The aim of this experiment is to find the thickness of a film with (10-10) faces at which TaMo3N4 (P-3m1) has a mean nearest-neighbour distance of 2.1214 Å, with a tolerance of 0.0030 Å. The runs use r2SCAN in the unnamed plane-wave code. Within this protocol, a run can be made at each of 4.9, 7.4, 9.9 and 12.3 Å, and at no setting outside this list.

Run 1 is made at 4.9 Å. It gives 2.0762 Å. The starting setting was the most extreme one available, and the value it produced was too low. It follows that the answer must lie among the settings on one side only. The next step therefore takes 9.9 Å, with the result 2.1298 Å. The target is enclosed by the runs at 4.9 Å and 9.9 Å. A run at 7.4 Å, inside that range, gives 2.1225 Å. The result lies close enough to the target of 2.1214 Å, and the search stops after three runs.